Finding a crystal with a wanted elastic constant C12 among crystals of four elements

We calculate the elastic constant C12 of 9 crystals of four elements with PBEsol in VASP 6.6.1, one candidate at a time, until one comes within 5.00 GPa of 59.51 GPa. The table below lists the formation energy of each candidate, taken from earlier calculations.

```
candidate,formation energy (eV/atom)
Mg2AlAgTe4 (I-42m),-0.553
NaTi2BiO6 (Fm-3m),-2.451
Ca2ZrSnO6 (P4/mmm),-2.731
Cd5HgTe4Se2 (P3m1),-0.367
MgZn2Cd3S6 (P3m1),-0.790
BaCdC2O6 (R-3m),-1.849
SnPb4Se3S2 (R-3m),-0.523
Mg2HgTe2Se (I-4m2),-0.699
TaAlCoIr (P4mm),-0.602
```

For crystals of four elements, earlier calculations suggest that as formation energy rises, elastic constant C12 tends to fall. The choice of the next candidate follows this trend.

Our first calculation is for Ca2ZrSnO6, with a result of 144.05 GPa. Above target. Going to a higher formation energy, we calculate MgZn2Cd3S6 (−0.790 eV/atom) and get 51.63 GPa. Since we fell short, the next choice is BaCdC2O6, with a lower formation energy of −1.849 eV/atom. Its result is 61.93 GPa. Since the value is within the tolerance, this is the crystal the search was meant to find.